The goal is a crystal with a Young's modulus of 126 GPa, within 5 GPa, from among 12 crystals that contain gadolinium. Each candidate is computed separately using SevenNet-l3i5 in SevenNet.

Earlier calculations provide the following formation energy for the candidates.

```json
[
  {"candidate": "Gd2TiAlO6", "structure": "P4/mmm", "formation energy (eV/atom)": -3.10},
  {"candidate": "GdYTe2", "structure": "P-6m2", "formation energy (eV/atom)": -1.38},
  {"candidate": "Gd8Se3SO8", "structure": "P-3m1", "formation energy (eV/atom)": -3.09},
  {"candidate": "Gd4LuSc3O12", "structure": "P-1", "formation energy (eV/atom)": -3.51},
  {"candidate": "Gd4Lu3ScO12", "structure": "P-1", "formation energy (eV/atom)": -3.53},
  {"candidate": "Gd2LuScO6", "structure": "P2_1/c", "formation energy (eV/atom)": -3.52},
  {"candidate": "Gd8SeS3O8", "structure": "P-3m1", "formation energy (eV/atom)": -3.13},
  {"candidate": "GdY5", "structure": "Amm2", "formation energy (eV/atom)": 0.00},
  {"candidate": "GdGa3O6", "structure": "R3", "formation energy (eV/atom)": -2.18},
  {"candidate": "Gd2SeS", "structure": "R-3m", "formation energy (eV/atom)": -1.98},
  {"candidate": "GdFeCoGe2", "structure": "I-4m2", "formation energy (eV/atom)": -0.58},
  {"candidate": "Gd2TeSe", "structure": "R-3m", "formation energy (eV/atom)": -1.64}
]
```

Earlier results for crystals that contain gadolinium show that those with a higher formation energy mostly have a lower Young's modulus. This guides the choice. Gd2LuScO6 is calculated first and gives a Young's modulus of 180 GPa. The result exceeds the target. The next candidate should have a higher formation energy, and Gd2SeS, at −1.98 eV/atom, is chosen. It yields 82 GPa. The last two results, taken on a straight line, point to a formation energy near −2.67 eV/atom. The next candidate is therefore Gd8Se3SO8, at −3.09 eV/atom, which gives 128 GPa. The result matches the target of 126 GPa within the tolerance. This crystal is the one looked for.